## Selecting from crystals of space group P4/mmm that contain oxygen by volume per atom

Question: which of 10 crystals of space group P4/mmm that contain oxygen has a volume per atom of 15.19 Å³, within 0.10 Å³? The volume per atom is calculated one candidate at a time with WC in SIESTA.

The table lists the mean atomic mass, known beforehand, for each candidate.

| candidate | mean atomic mass (u) |
|---|---|
| Mg2ZrHfO6 | 41 |
| HfTiPb2O6 | 74 |
| Ba2ZrTiO6 | 51 |
| CaFeO2 | 32 |
| Sr2TaFeO6 | 51 |
| Ba2HfPbO6 | 76 |
| Sr2TiVO6 | 37 |
| Sr2ZrPbO6 | 57 |
| La2HgGeO6 | 65 |
| CaCoO2 | 33 |

The choice of candidates follows a trend seen earlier for crystals of space group P4/mmm that contain oxygen. Those with a higher mean atomic mass mostly have a larger volume per atom.

1. The search starts at CaFeO2, which gives a volume per atom of 11.46 Å³.
2. Too low. Ba2HfPbO6, whose mean atomic mass is 76 u, is higher in mean atomic mass and gives 15.14 Å³.

This crystal matches the target within the tolerance, which ends the search after two runs.